Aim: the biaxial strain in the (001) plane that brings the strain normal to the plane of SiGe4Sn3 (Cm) to 0.956 %, within 0.090 %. Method: MACE-MPA-0 in MACE. The set of settings I can compute is fixed to -1, -0.5, +0.5 and +1 %, and no other setting can be checked.

Run 1 is at +1 %. It gives -0.866 %. The result so far is too low. Since a crystal that is stretched in a plane usually gets thinner across it, I move to +0.5 %, which gives -0.437 %. A straight line through the last two runs reaches the target at about -1.12 %. The nearest available setting is -1 %, which gives 0.922 %. This is within the tolerance, so I stop here.

Below, the runs described in this protocol are given in the order in which I made them.

```
strain (%)  normal strain (%)
1                      -0.866
0.5                    -0.437
-1                      0.922
```